### A computational search of films that contain arsenic for a specified ionisation energy

This search targets an ionisation energy of 5.04 eV, within 0.05 eV, among 14 films that contain arsenic. Each candidate is calculated separately with PBE in CP2K. Prior relaxation of the structures used PBEsol. The candidates and their band gap, as obtained in earlier calculations, are:

| candidate | crystal structure | film | band gap (eV) |
|---|---|---|---|
| In3AsPN(11-20) | P3m1 | 6.0 Å | 0.5 |
| Ga5SbAs2P2(100) | I-4m2 | 4.0 Å | 0.8 |
| Al3Ga2As3P2(11-20) | R3m | 4.0 Å | 1.9 |
| AlAuAsBr(010) | Cc | 22.8 Å | 1.7 |
| Al3AsN2(11-20) | P3m1 | 4.9 Å | 0.4 |
| Al3Ga2Sb2As3(11-20) | R3m | 4.2 Å | 1.5 |
| AlInAsP(11-20) | R3m | 6.1 Å | 0.5 |
| Al6Sb3As2P(010) | Cm | 18.7 Å | 0.5 |
| Cd2AsBr(11-20) | P3m1 | 6.2 Å | 0.4 |
| Al4GaSbAs4(11-20) | R3m | 4.1 Å | 1.7 |
| Ga2AsP(010) | Cm | 5.9 Å | 1.0 |
| Al2InAsP2(100) | Imm2 | 4.0 Å | 2.0 |
| AlGaAsN(11-20) | P3m1 | 5.4 Å | 0.5 |
| SrZnCdAs2(11-20) | P3m1 | 6.5 Å | 0.4 |

Prior data on films that contain arsenic link a larger band gap with a higher ionisation energy in most cases. This relation directs the search.

The first candidate is AlAuAsBr(010), with an ionisation energy of 5.24 eV. The result exceeds the target. We turn to Al3Ga2Sb2As3(11-20), whose band gap is smaller at 1.5 eV, and obtain 5.24 eV. To lower the result, the search moves to a smaller band gap with Ga2AsP(010) (1.0 eV), which gives 5.46 eV. The rule of thumb fails for Ga2AsP(010), whose result moved away from the target. The band gap alone does not decide the outcome. Since the value lies above the target, we choose In3AsPN(11-20), a crystal with a smaller band gap (0.5 eV). It returns 5.02 eV. This is the crystal sought, and the search ends after four runs.